Choosing among crystals that contain aluminium by their volumes per atom

We search 13 crystals that contain aluminium for a volume per atom of 26.6 Å³, allowing 0.8 Å³. The candidates are calculated one after another with PBE+D3, using SIESTA.

The following table gives the known mean atomic mass for each candidate.

| candidate | structure | mean atomic mass (u) |
|---|---|---|
| Al7InP8 | R3m | 34.47 |
| AlInAs2 | P-4m2 | 72.91 |
| Al5P4N | Imm2 | 27.28 |
| AlGaO3 | R-3 | 28.94 |
| Al3GaSb4 | P-43m | 79.71 |
| Al2GaInP4 | P-42m | 45.30 |
| AlAs | zinc blende | 50.95 |
| AlGa4As4P | I-4m2 | 63.65 |
| AlIn2Sb3 | I-4m2 | 103.65 |
| AlGaInP3 | Cm | 50.74 |
| GaAlAs2 | P3m1 | 61.64 |
| LaAlO3 | R-3c | 42.78 |
| MgZnAl4O8 | F-43m | 23.26 |

Earlier results for crystals that contain aluminium show that those with a higher mean atomic mass mostly have a larger volume per atom. This guides the choice. The search starts with Al5P4N, which gives 18.3 Å³. The value falls short of the target, which points to a crystal with a higher mean atomic mass. AlAs has 50.95 u, and its calculation gives 23.5 Å³. The linear estimate from the last two results is a mean atomic mass of about 65.06 u. Of the crystals left, AlGa4As4P, at 63.65 u, is nearest, and it gives 23.0 Å³. Contrary to expectation, the result for AlGa4As4P lies further from the target. The mean atomic mass is only a rough guide, and we continue. To bring the value up, we pick a crystal whose mean atomic mass is higher: AlInAs2, at 72.91 u. The result is 26.2 Å³. No further crystals need to be checked, since this one is within the tolerance of the target.